The task is to find the biaxial strain in the (11-20) plane at which Mn2CoNiSb2 (R3m) has a strain normal to the plane of 0.7 %, to within 0.1 %. The calculations use PBE in VASP 6.6.1. The available settings are -1.6, -0.8, +0.8 and +1.6 %, and no others can be used for a run.

We start at +1.6 % and obtain -1.4 %. So far the result is too low. We know that a crystal that is stretched in a plane usually gets thinner across it, and this tells us which side to move to. The next setting is -0.8 %, and it gives 0.7 %. This is close enough to 0.7 %, so the search is complete after two runs.